# Finding a crystal with a given degree of spin polarisation near the Fermi level among crystals that contain tin

We have 10 crystals that contain tin. We want one with a degree of spin polarisation near the Fermi level of 49.1 %, give or take 1.0 %. Each candidate is calculated separately with r2SCAN+rVV10 in VASP. The structures used here were not relaxed with the same method. They were relaxed beforehand with PBE+D3(BJ). We already know the mean atomic mass of each candidate. They are shown in the table below.

\begin{tabular}{lr}
\hline
candidate & mean atomic mass (u) \\
\hline
VSnSe4 (P3m1) & 80.92 \\
CuSn3O4 (P4mm) & 60.46 \\
VSnSe4 (P-3m1) & 80.92 \\
VSnSe4 (P2/m) & 80.92 \\
VSn2Se3S3 (Cm) & 69.05 \\
VSn2Se6 (P-3m1) & 84.69 \\
VSnSe3S (P3m1) & 73.10 \\
VSn2S6 (C2/m) & 53.41 \\
VSnSe2S2 (P3m1) & 65.29 \\
VSnTe4 (P2/m) & 113.34 \\
\hline
\end{tabular}

For crystals that contain tin, a higher mean atomic mass mostly goes with a lower degree of spin polarisation near the Fermi level. Earlier results show this. It helps us pick the next candidate.

Our first choice is VSnSe4 (P3m1). For it we obtain 71.7 %. This result is too high. So we pick a crystal with a higher mean atomic mass. We choose VSnTe4, whose mean atomic mass is 113.34 u. It gives 25.3 %. This result is too low. So we pick a crystal with a lower mean atomic mass. We choose VSn2Se6, whose mean atomic mass is 84.69 u. It gives 69.3 %. This search ends without finding the wanted crystal. The results so far narrow the mean atomic mass down to a range. The search rule narrows it in the same way. That range runs from 84.69 u to 113.34 u. No untried candidate has a mean atomic mass inside it. The closest we came was VSn2Se6, at 69.3 %.